Of 12 films that contain niobium, one is sought whose density of states near the Fermi level comes to 0.806 states/eV per atom, within 0.030 states/eV per atom. Each candidate is calculated in turn with PBE in the unnamed code.

The following table lists the mean nearest-neighbour distance for every candidate, taken from earlier calculations.

```
candidate,crystal structure,film,mean nearest-neighbour distance (Å)
Nb3WSi8(010),Immm,4.1 Å,2.504
Hf3NbC4(11-20),R-3m,8.1 Å,2.206
TiNb4N5(110),I4/mmm,6.6 Å,2.109
NbSiC2(11-20),P3m1,6.4 Å,1.902
HfNbW2C3(11-20),R3m,7.9 Å,2.091
TiNbAl2Ru4(10-10),R-3m,6.3 Å,2.521
Ta2NbSi2Ge4(001),C222,6.7 Å,2.662
Nb2CN(100),Imm2,9.0 Å,2.152
Nb2W3(010),Fmmm,9.1 Å,2.734
SrNb2PbO6(100),I-42m,8.6 Å,2.080
ScNbInC(10-10),P6_3mc,14.1 Å,2.399
NbMo5(100),P2/m,5.5 Å,2.532
```

Earlier results for films that contain niobium show that those with a larger mean nearest-neighbour distance mostly have a higher density of states near the Fermi level. This guides the choice among the candidates.

The calculation for NbSiC2(11-20) comes first and yields 0.251 states/eV per atom.

Since the value lies below the target, ScNbInC(10-10) is chosen next for its larger mean nearest-neighbour distance of 2.399 Å. It yields 0.595 states/eV per atom.

A linear estimate from the last two results points to a mean nearest-neighbour distance of about 2.704 Å. The closest remaining candidate is Nb2W3(010), at 2.734 Å, which gives 0.797 states/eV per atom.

Its result meets the target of 0.806 states/eV per atom within the tolerance, and the search among the crystals ends.